**Looking among crystals that contain titanium for one with a given volume per atom**

Which of these 15 crystals that contain titanium has a volume per atom of 15.4 Å³, give or take 0.2 Å³? One candidate at a time, LAK calculations in VASP answer that.

The table lists the known mean atomic mass for each candidate.

```
candidate   structure  mean atomic mass (u)
Ti7C3N4          I4mm                 30.51
Ba2ZrTiO6       Fm-3m                 50.97
TiTaSi2          Cmmm                 71.25
KYTi2O6          Amm2                 31.97
TiTaCu2Ag        I4mm                 92.76
Ba2ZrTiO6        Amm2                 50.97
Zr3TiN4          R-3m                 47.20
TiNbSi4          Amm2                 42.19
BaTiSnPbO6         Pm                 60.71
Mg2TiGeO6          R3                 26.51
Ba2TiPbO6       Fm-3m                 62.57
TiAl3          I4/mmm                 32.20
Zr2Ti2NbN5       Immm                 44.11
TiGa3N4         Pm-3m                 39.13
ZrTiPb2O6        P4mm                 64.95
```

The choice is guided by a trend seen in earlier results for crystals that contain titanium: a higher mean atomic mass mostly goes with a larger volume per atom.

1. For Ba2ZrTiO6 (Amm2), the first candidate, the calculation gives 14.4 Å³.
2. Since the result is below the target, I picked BaTiSnPbO6, with a higher mean atomic mass of 60.71 u, and got 13.7 Å³.
3. Here BaTiSnPbO6 breaks the rule of thumb, moving away from the target, so more than mean atomic mass matters. With the last result too low, TiTaSi2 follows (mean atomic mass 71.25 u, which is higher), and it gives 15.5 Å³.

Close enough: this is the crystal that was wanted.